## Searching phosphorus-doped crystals for a given change in volume per atom

The question is which of 10 phosphorus-doped crystals has a change in volume per atom of 3.31 %, within 0.20 %. The change in volume per atom is calculated with PBEsol in Quantum ESPRESSO 7.5, for one candidate at a time.

The following table collects known values. It lists the distance to the site's neighbours of each candidate, as found in earlier calculations.

| candidate | crystal structure | defect | mean distance to neighbours (Å) |
|---|---|---|---|
| Hf2HC | R-3m | P-doped, cell of 28 atoms | 2.43 |
| Sn3Te2Se | P-3m1 | P-doped, cell of 24 atoms | 2.85 |
| Ti2CN | R-3m | P-doped, cell of 28 atoms | 2.30 |
| TaSiC2 | P6_3mc | P-doped, cell of 32 atoms | 2.26 |
| Nb2WCN2 | P3m1 | P-doped, cell of 24 atoms | 2.34 |
| IrO2 | Pa-3 | P-doped, cell of 24 atoms | 2.05 |
| IrRuO4 | Cmmm | P-doped, −1.5% biaxial strain in the (100) plane, cell of 24 atoms | 2.12 |
| HgSe | R3m | P-doped, −1.2% biaxial strain in the (111) plane, cell of 32 atoms | 2.44 |
| Zn2Cd4Se3S3 | P3m1 | P-doped, cell of 36 atoms | 2.47 |
| Si3GeO8 | Cmmm | P-doped, cell of 24 atoms | 2.13 |

Earlier work on phosphorus-doped crystals gives a rule. A larger distance to the site's neighbours mostly means a smaller change in volume per atom. The search follows this rule.

The search starts with P-doped Ti2CN. It gives 3.74 %.

This is too high. So the next candidate should have a larger distance to the site's neighbours. It is P-doped Nb2WCN2, with a distance to the site's neighbours of 2.34 Å. It gives 3.88 %.

The result for P-doped Nb2WCN2 moved away from the target. This goes against the rule of thumb. So the distance to the site's neighbours is not all that counts. The search goes on. Since the value lies above the target, we turn to a crystal with a larger distance to the site's neighbours, namely P-doped Hf2HC with 2.43 Å, and obtain 3.43 %.

That matches the target. No further crystal needs to be checked.